Calculations with PBE in CP2K 2026.2 were used to find the strain along [110] under uniaxial stress at which InP (zinc blende) has a band gap of 0.328 eV, within 0.005 eV. Runs can only be carried out at the following settings: -3, -2, -1 and 0 %.

First, a run at 0 % was made, giving 0.378 eV.

Since the first run already used an extreme setting and its value came out too high, the search could only continue in one direction. The next run was made at -2 %, which gave 0.325 eV.

This lies within the tolerance, and the search was stopped after two runs.

Exactly 0.328 eV would be obtained at about -1.89 %, as estimated by interpolation between the runs.